Screening crystals of space group P-6m2 that contain tin by mean nearest-neighbour distance

The task is to find, among 14 crystals of space group P-6m2 that contain tin, a crystal whose mean nearest-neighbour distance is 3.1455 Å within 0.0300 Å. The calculations use PBEsol in GPAW. They are done one candidate at a time. For each candidate, the mean atomic mass is already known:

| candidate | mean atomic mass (u) |
|---|---|
| RbSn2AsBr2 | 93 |
| KSn2AsBr2 | 85 |
| Ti4InSnC2 | 56 |
| SiSn3 | 96 |
| AgSn2AsBr2 | 97 |
| AgSn4 | 117 |
| SnBiF | 116 |
| Ti2SiSn | 61 |
| AlCu12Sn3 | 72 |
| Al3Cu12Sn | 60 |
| NaSn2AsBr2 | 83 |
| Zr4AlSn | 85 |
| CsSn2AsBr2 | 101 |
| Si2GeSn | 62 |

We know something from earlier results. In crystals of space group P-6m2 that contain tin, the mean nearest-neighbour distance is mostly larger when the mean atomic mass is higher. The search uses this.

Starting with Si2GeSn, we obtain 2.4543 Å. The last result is too low. So the next candidate has a higher mean atomic mass: SnBiF, at 116 u. It gives 2.8448 Å. Below the target, so we move to a higher mean atomic mass. AgSn4 (117 u) yields 3.1318 Å. This is the crystal we wanted. No further candidates are needed.